# Screening lead-doped crystals for a given maximum gap near the Fermi level

Which of 8 lead-doped crystals has a maximum gap near the Fermi level of 1.29 eV, within 0.06 eV? The maximum gap near the Fermi level is calculated for one candidate at a time, with PBE in CP2K 2026.2.

Earlier calculations give the change in volume per atom of each candidate. The table below lists them.

```
candidate,crystal structure,defect,change in volume (%)
Al2SbAs,R3m,"Pb-doped, cell of 28 atoms",2.79
Ca4Te3Se,Pm-3m,"Pb-doped, cell of 32 atoms",0.72
ScAlGa2N4,P-42m,"Pb-doped, cell of 32 atoms",3.63
Al4Sb3As,Amm2,"Pb-doped, cell of 32 atoms",2.11
VBi2AsO8,I-4,"Pb-doped, cell of 24 atoms",0.34
NbZn2BiN4,Pm,"Pb-doped, −0.75% biaxial strain in the (010) plane, cell of 32 atoms",-0.29
SiSnC2,I-42d,"Pb-doped, cell of 32 atoms",0.71
SiGe,P-3m1,"Pb-doped, cell of 32 atoms",2.28
```

Earlier results for lead-doped crystals suggest a rule. A larger change in volume per atom mostly comes with a smaller maximum gap near the Fermi level. Candidates were chosen with this in mind.

1. The search starts with Pb-doped SiGe. The result is 0.38 eV.
2. This falls short of the target. Pb-doped SiSnC2 is chosen next, since its change in volume per atom of 0.71 % is smaller. The result is 1.33 eV.

This is the crystal that was looked for. No further crystals were checked.